### Finding the biaxial strain in the (001) plane that gives Ba2ZnSb2 (Ibam) a chosen strain normal to the plane

Which biaxial strain in the (001) plane gives Ba2ZnSb2 (Ibam) a strain normal to the plane of -0.32 %, within 0.06 %? Calculations with PET-MAD-S 1.6, carried out in UPET 0.3.1, settle this. Calculations are available only at -1, -0.5, +0.5 and +1 %.

Starting at -1 %, the calculation returns 0.60 %. The value so far is too high. It is known that a crystal that is stretched in a plane usually gets thinner across it. The next run therefore uses +0.5 %, which gives -0.28 %. The target of -0.32 % is thus met within the tolerance. The search ends after two runs.